The mean nearest-neighbour distance of TaNbPdS6 (single layer) as a function of strain along a shortest lattice vector under uniaxial stress

The task is to find the strain along a shortest lattice vector under uniaxial stress at which TaNbPdS6 (single layer) has a mean nearest-neighbour distance of 2.4097 Å, to within 0.0007 Å. Calculations with PET-MAD-S 1.6, run in UPET, are used for this. Runs can be carried out at 0, +1.5, +3 and +6 %, and at no other setting.

We begin at 0 %, which yields 2.4032 Å. The current value is too low, and stretching a crystal usually moves its atoms apart. Accordingly, +1.5 % is chosen next. It gives 2.4062 Å. A straight line through the last two points puts the target near +3.2 %. We run at +3 %, the nearest available setting, and obtain 2.4095 Å. Since this value is within the tolerance, no further run is needed. In total, the search took three runs.